The pressure at which In2SeS (P3m1) has the wanted minimum direct gap

Goal: find the pressure at which In2SeS (P3m1) has a minimum direct gap of 0.736 eV (±0.010 eV). All runs used RPBE+D3 in GPAW. All structures had been relaxed with PBE+D3(BJ) before these runs. Runs are only available at 0, 1.5, 3 and 4.5 GPa.

I started at 0 GPa and got 0.618 eV. Since the starting run used an extreme setting and fell short, everything left lies on one side of it. 1.5 GPa is next and gives 0.649 eV.

The last two runs, joined by a straight line, put the target near 5.7 GPa. The closest available, 4.5 GPa, gives 0.826 eV. A straight line through the last two runs reaches the target at about 3.0 GPa. The nearest available setting is 3 GPa, which gives 0.730 eV. So the answer is 3 GPa, giving 0.730 eV for a target of 0.736 eV, found in four runs.